B2AsN (P-4m2): determination of the biaxial strain in the (001) plane that yields a specified volume per atom

For B2AsN (P-4m2), the biaxial strain in the (001) plane was sought at which the volume per atom equals 9.889 Å³ to within 0.010 Å³, using CP2K with rev-vdW-DF2. Only the settings 0, +0.5, +1 and +1.5 % can be used for the runs.

Starting at 0 % gave 9.665 Å³. It is known that stretching a crystal usually gives it more volume. Because the current value is too low, +0.5 % was chosen next, and it yielded 9.744 Å³.

A straight line through the last two runs reaches the target at about +1.42 %. The nearest available setting, +1.5 %, gave 9.895 Å³. The target of 9.889 Å³ is thereby met within the tolerance, and the search was stopped.